For Ga7InSe7S (P3m1), we look for the biaxial strain in the (0001) plane at which the band gap equals 0.30 eV to within 0.03 eV. Each run uses LDA in GPAW. Structures used here come from earlier relaxations with r2SCAN+D3(BJ). We can run the calculation at 0, +1, +2 and +3 %, but not at any other setting.

The search begins at 0 %, which gives 0.68 eV. Run one was made at the edge of the available settings. Its value was too high, which leaves settings on one side only. Setting +1 % comes next and gives 0.47 eV. A straight line through the last two runs reaches the target at about +1.8 %. The nearest available setting is +2 %, which gives 0.29 eV. With this, the target is met and the search is complete.